Target: a product of resistivity and mean free path of 6.786 ×10⁻¹⁶ Ω m² for ZrN (rock salt), within 0.006 ×10⁻¹⁶ Ω m². The setting to vary is the shear strain between [110] and [001]. All runs use PBE in VASP 6.6.1. Only 0, +0.75, +1.5 and +2.25 % can be used. Other settings are not available for runs.

A first calculation at 0 % gives 6.677 ×10⁻¹⁶ Ω m². No setting lies past the one used first. That first value was too low. The search can therefore move in one direction only. It moves to +1.5 %, which gives 6.709 ×10⁻¹⁶ Ω m². The last step went the right way. It did not go far enough. The next run is at +2.25 %. It gives 6.787 ×10⁻¹⁶ Ω m². This is within the tolerance. The search ends. Between the runs, interpolation places exactly 6.786 ×10⁻¹⁶ Ω m² at roughly +2.240 %.